Which of 12 crystals that contain aluminium has a formation energy of -0.540 eV/atom, within 0.080 eV/atom? To find out, the formation energy is calculated with MACE-MPA-0 in MACE, one candidate at a time. Previous calculations supply the starting point here, namely the mean nearest-neighbour distance of each candidate:

\begin{tabular}{lrr}
\hline
candidate & structure & mean nearest-neighbour distance (Å) \\
\hline
Al3In2As4P & Cm & 2.471 \\
Al3NiRu2 & Cmmm & 2.540 \\
LaNbAlPbO6 & P4\_2/mmc & 2.113 \\
Al3In2CuO8 & Cm & 1.903 \\
MnZn2Al2Ni3 & P4mm & 2.510 \\
GaAlN2 & Pmc2\_1 & 1.918 \\
GaAlAs2 & Ima2 & 2.476 \\
Al3AsP2 & Imm2 & 2.389 \\
NaAl3Ag2O6 & C2/m & 2.088 \\
Al2Ni & P-3m1 & 2.463 \\
TaAlCo6 & P-6m2 & 2.493 \\
Zr2AlRu3 & P-3m1 & 2.715 \\
\hline
\end{tabular}

Among crystals that contain aluminium, the mean nearest-neighbour distance and the formation energy tend to rise together in earlier results, so a larger mean nearest-neighbour distance points to a higher formation energy. This helps decide where to look.

The search starts with Al3In2As4P, which gives -0.385 eV/atom. Being too high, the result points towards a smaller mean nearest-neighbour distance, so Al3AsP2 is tried next. Its mean nearest-neighbour distance is 2.389 Å, and it yields -0.585 eV/atom. With that, the target of -0.540 eV/atom is met within the tolerance, and the search has found its crystal after two runs.